# Finding the strain along [010] under uniaxial stress that gives Ge3SnSe3S (Pm) its target minimum direct gap

We look for the strain along [010] under uniaxial stress that gives Ge3SnSe3S (Pm) a minimum direct gap of 1.36 eV, to within 0.01 eV, using HSE06@PBE in GPAW 26.7.0. The structures come from an earlier relaxation with rev-vdW-DF2, a different method from the one used here. We can run the calculations only at 0, +1.2, +2.4 and +3.6 %.

First run at 0 %: 1.39 eV. At the extreme setting tried first, the value is too high, so only one direction is open. The next run takes +2.4 % and returns 1.27 eV. Since the results at 0 % and +2.4 % bracket the target, we try +1.2 %, which lies in between, and get 1.36 eV. This meets the target of 1.36 eV, so no further runs are needed.